In this exercise, we look for the share of As replaced by Sb at which GaIn5As6 (Cm) has a mean nearest-neighbour distance of 2.7769 Å, to within 0.0090 Å. The calculations use SevenNet-l3i5+D3(BJ) in SevenNet. You can only run the calculation at the following settings: 0, 16.7, 50, 83.3 and 100 %.

Starting at 0 %, we obtain 2.5859 Å.

With 50 %, the next run gives 2.6414 Å. This is the only direction left, because the first run used the last setting at one end of the range and its value was too low.

We are closer now, but still short of the target. Going further to 100 % gives 2.7734 Å.

This lies within the tolerance of the target, so no further runs are needed.